This section searches for the pressure at which AlNi2Ag (F-43m) has a Fermi velocity of 5.65 ×10⁵ m/s, within 0.02 ×10⁵ m/s. The runs use PBEsol in GPAW. No values are stored for settings other than 0, 3, 6 and 12 GPa.

The first run, at 12 GPa, gives 5.99 ×10⁵ m/s. Starting from an end of the range produced a value that was too high, so all remaining candidates lie on one side. Next in line is 3 GPa, with a result of 5.75 ×10⁵ m/s.

A straight line through the last two runs reaches the target at about -0.7 GPa. The nearest available setting is 0 GPa, which gives 5.66 ×10⁵ m/s. This is within the tolerance, so the search ends here.

All runs from the description above are collected here in the order of execution.

```
pressure (GPa)  mean Fermi velocity (×10⁵ m/s)
12                                        5.99
3                                         5.75
0                                         5.66
```